The question was what biaxial strain in the (0001) plane brings the c-axis lattice thermal conductivity at 300 K of InAgO2 (R-3m) to 17.2 W/(m K), give or take 0.2 W/(m K). I searched for the answer with PET-MAD-S 1.6 in UPET. Of all the settings, only 0, +1.2, +2.4 and +3.6 % are open to me for runs.

I began with +1.2 %, which gave 15.5 W/(m K). The result fell short of the target. I needed a second point to find the direction, so I tried 0 %. That gave 17.1 W/(m K). This is close enough to 17.2 W/(m K), and the search ended with that run.